Using r2SCAN+rVV10 in the unnamed code, we search 13 crystals that contain iridium for one with a volume per atom of 10.0 Å³, allowing a deviation of 0.2 Å³. Candidates are calculated one at a time.

Before the search begins, the mean atomic mass is known for every candidate. The table lists these values.

```
candidate           mean atomic mass (u)
TiIr3 (Cu3Au type)                156.13
LiCoIrSi (P3m1)                    71.54
IrRu3 (P6_3/mmc)                  123.86
TiAlCuIr (F-43m)                   82.65
Ni2Ir7 (P-31m)                    162.55
Ir3RuO8 (Immm)                     67.14
NbIr3 (Cu3Au type)                167.39
CoIr2Si6 (Immm)                    67.99
AlIr (CsCl type)                  109.60
PdIrO2 (R-3m)                      82.66
Al3Ir2 (P-3m1)                     93.08
Ir3SiO8 (Immm)                     61.06
HfIr3 (Cu3Au type)                188.79
```

For crystals that contain iridium, a higher mean atomic mass has mostly gone together with a larger volume per atom in earlier results, and this helps us decide which candidate to try. We begin with TiIr3. Its volume per atom comes out as 14.2 Å³. The value lies above the target. We therefore choose a crystal with a lower mean atomic mass, namely Ir3SiO8 (61.06 u), which gives 9.9 Å³. That is close enough to 10.0 Å³, and the search among the crystals is complete.